Here is our question. Which of 11 crystals of three elements has a band gap of 1.80 eV, within 0.02 eV? We calculate the band gap for one candidate at a time, using B3PW91 in PySCF. The crystal structures were relaxed before these calculations. This was done with another method, PBE+D3(BJ). Before starting, look at the mean atomic mass. The table gives it for all candidates.

| candidate | mean atomic mass (u) |
|---|---|
| ZrSeS (P3m1) | 67 |
| SnSeS (P2/m) | 77 |
| HfSeS (P-3m1) | 97 |
| CuSbCl4 (C2/m) | 55 |
| MoTeSe (R3m) | 101 |
| LaAlTe3 (P3m1) | 110 |
| WMoSe4 (P-6m2) | 99 |
| Al2PN (P-6m2) | 25 |
| Al2TeSe (P-6m2) | 65 |
| AlBN2 (P-6m2) | 16 |
| WMoS4 (P-6m2) | 68 |

We can use earlier results for crystals of three elements. In these, a higher mean atomic mass usually comes with a smaller band gap. So the mean atomic mass helps us choose. The first candidate is HfSeS. Its band gap comes out as 1.31 eV. This result is too low. So we pick a crystal with a lower mean atomic mass. We choose SnSeS, whose mean atomic mass is 77 u. It gives 1.80 eV. This crystal is the one we wanted. The search ends after two runs.